## Adjusting biaxial strain in the (001) plane to reach a chosen maximum zone-centre phonon frequency without LO shift in Na2MgZnAs2 (P-4m2)

The maximum zone-centre phonon frequency without LO shift of Na2MgZnAs2 (P-4m2) should come to 310.3 cm⁻¹ (tolerance 1.0 cm⁻¹). The biaxial strain in the (001) plane is varied, and each setting is calculated with PBEsol in VASP. Calculations are limited to -2, -1, 0, +1 and +2 %.

The first setting tried is -2 %, which gives 315.8 cm⁻¹. With the first run at the end of the range and the result too high, the search can only go one way. -1 % comes next and gives 310.8 cm⁻¹. Result accepted: -1 % gives 310.8 cm⁻¹, close enough to 310.3 cm⁻¹, after two runs.